The question was what pressure brings the density of NaScO2 (R-3m) to 3.75 g/cm³, give or take 0.01 g/cm³. I searched for the answer with LDA in CP2K. I can't choose the setting freely. The runs can be done at 0, 2, 4 and 8 GPa and at no other values.

Starting at 8 GPa, I got a value of 3.98 g/cm³. The value so far was too high. Since pressure raises the density, I knew which side to go to, and the next run at 4 GPa gave 3.87 g/cm³. From a linear estimate based on the last two results, the target should lie near −0.4 GPa. I ran the closest available setting, 0 GPa, and got 3.75 g/cm³. This is close enough to 3.75 g/cm³, and the search ended with that run.

Below are all the runs I just described, in the order I made them.

```
pressure (GPa)  density (g/cm³)
8                          3.98
4                          3.87
0                          3.75
```